**The biaxial strain in the (0001) plane at which TaV4WC6 (P-6) reaches a target density**

We determine the biaxial strain in the (0001) plane at which TaV4WC6 (P-6) has a density of 8.874 g/cm³. The tolerance is 0.020 g/cm³. Calculations use r2SCAN as implemented in VASP 6.6.1. Calculations are available only at -1.6, -0.8, 0, +0.8 and +1.6 %.

At 0 %, the first calculation yields 8.979 g/cm³. The current result is too high. It is known that stretching a crystal usually lowers its density. This points to +1.6 %, which yields 8.757 g/cm³.

We draw a straight line through the last two results. It reaches the target at about +0.76 %. At +0.8 %, the nearest option, we obtain 8.867 g/cm³. This is within the tolerance, so no further run is needed.